# Which of the crystals that contain boron has the wanted volume per atom

There are 9 crystals that contain boron to choose from. We look for one with a volume per atom of 10.4 Å³, within 0.7 Å³, calculating one candidate at a time with PW91 in SIESTA. For each candidate, the mean atomic mass is known in advance, as listed below.

```
candidate       mean atomic mass (u)
BN (wurtzite)                     12
InBSb2 (R3m)                      92
InBAs2 (R3m)                      69
InBP2 (R3m)                       47
BC2N (P222_1)                     12
InBN2 (R3m)                       38
InBSbAs (P3m1)                    81
AlB2 (P6/mmm)                     16
Sc3InB (Pm-3m)                    52
```

Earlier work on crystals that contain boron shows a common tendency. Those with the higher mean atomic mass mostly also have the larger volume per atom. The next candidate is chosen with this in mind.

The first candidate is InBP2. Its volume per atom comes out as 18.9 Å³.

Since the value is too high, the next candidate should have a lower mean atomic mass. For AlB2 (16 u), the result is 8.7 Å³.

This is too low, so a crystal with a higher mean atomic mass comes next. It is InBN2, with a mean atomic mass of 38 u, and it gives 10.9 Å³.

The tolerance is satisfied. The search ends with this crystal.